## Selecting a crystal from crystals that contain niobium by its density of states near the Fermi level

In this protocol the density of states near the Fermi level of 9 crystals that contain niobium is calculated one crystal after the other with RPBE in GPAW 26.7.0 until one of them reaches 0.461 states/eV per atom within 0.040 states/eV per atom. The following table lists the mean nearest-neighbour distance of each candidate, as known from earlier calculations.

| candidate | structure | mean nearest-neighbour distance (Å) |
|---|---|---|
| TiTaNbC3 | I4mm | 2.192 |
| TaNbC2 | P4/mmm | 2.246 |
| NbC | rock salt | 2.249 |
| NbPtRu2 | Heusler | 2.727 |
| NbRu | CsCl type | 2.758 |
| NbN | rock salt | 2.215 |
| NbMo | R-3m | 2.755 |
| NbNiPt | Imm2 | 2.719 |
| NbC | P6_3/mmc | 2.151 |

Earlier results for crystals that contain niobium show that those with a larger mean nearest-neighbour distance mostly also have a higher density of states near the Fermi level, and this guides the choice of the next candidate. As the first candidate we take NbRu. Its density of states near the Fermi level comes out at 1.655 states/eV per atom. Because the last result is too high, we move to NbC (P6_3/mmc), whose mean nearest-neighbour distance of 2.151 Å is smaller. The calculation yields 0.470 states/eV per atom. That agrees with the target of 0.461 states/eV per atom closely enough, so this is the crystal in question, and the search stops.